This search aims to identify, among 8 crystals that contain silicon, one whose elastic constant C11 equals 287 GPa within 7 GPa. The elastic constant C11 of each candidate is computed individually with PBEsol in the unnamed code. The volume per atom of each candidate is known from earlier calculations and is listed below.

| candidate | volume per atom (Å³) |
|---|---|
| MoSi3C4 (P3m1) | 10.901 |
| SiGe2Sn3 (P3m1) | 28.026 |
| TaNi2Si2 (I4/mmm) | 12.587 |
| TaSi3C4 (P3m1) | 11.233 |
| NbSiC2 (R3m) | 12.144 |
| MoSiC2 (R3m) | 11.467 |
| Si4SnC5 (P3m1) | 11.391 |
| Pd6SiGe2 (P-62m) | 14.411 |

Earlier results for crystals that contain silicon show that those with a larger volume per atom mostly have a lower elastic constant C11. This guides the choice of candidates.

1. The first calculation concerns NbSiC2. Its elastic constant C11 comes out at 372 GPa.
2. To bring the result down, a candidate with a larger volume per atom is needed. The next calculation is for Pd6SiGe2, with a volume per atom of 14.411 Å³, and gives 260 GPa.
3. A straight line through the last two results puts the target at a volume per atom of about 13.864 Å³. Of the remaining candidates, TaNi2Si2 comes closest (12.587 Å³), and it gives 284 GPa.

This crystal is therefore the one sought, and the search ends here.